We want to find which of 10 crystals of three elements has a minimum direct gap of 1.90 eV, within 0.07 eV. We calculate the minimum direct gap for one candidate at a time with BLYP in Quantum ESPRESSO 7.5. We first relax all structures with r2SCAN and then carry out the calculations on them. The following table gives the mean atomic mass for each candidate, which is known before the search.

```
candidate         mean atomic mass (u)
HgPbS2 (P3m1)                      118
Cs2PdI6 (I4/mmm)                   126
MgZnO2 (P3m1)                       30
AlGa2N3 (P3m1)                      35
NaTaN2 (R-3m)                       58
NaNbO3 (R-3)                        33
AlInAs2 (R3m)                       73
CdPbS2 (P3m1)                       96
Sc5InN6 (C2/m)                      35
CrMoO6 (Amm2)                       30
```

Earlier results for crystals of three elements show that those with a higher mean atomic mass mostly have a smaller minimum direct gap. I use this to guide the choice.

The search opens with Cs2PdI6, which gives 0.81 eV.

With the result below the target, we turn to a lower mean atomic mass. The candidate CdPbS2 has a mean atomic mass of 96 u and gives 1.88 eV.

That is close enough to 1.90 eV, and the search ends with this crystal.